**Finding the biaxial strain in the (0001) plane that gives GaIn3Se3S (P3m1) a chosen band gap**

This section describes a search: at which biaxial strain in the (0001) plane does the band gap of GaIn3Se3S (P3m1) come to 0.78 eV, within 0.04 eV? The calculations were done with r2SCAN+D3(BJ), using VASP. We can run the calculation at -2, -1, 0, +1 and +2 %, and at no other setting.

The search begins at -1 %, with a result of 1.16 eV. Since the result is too high and the direction is not yet known, a second run follows at -2 %, giving 1.36 eV.

Drawing a straight line through the last two results, we expect the target at about +0.9 %. The nearest setting we can use is +1 %, and it gives 0.77 eV. This is within the tolerance, so the search ends here.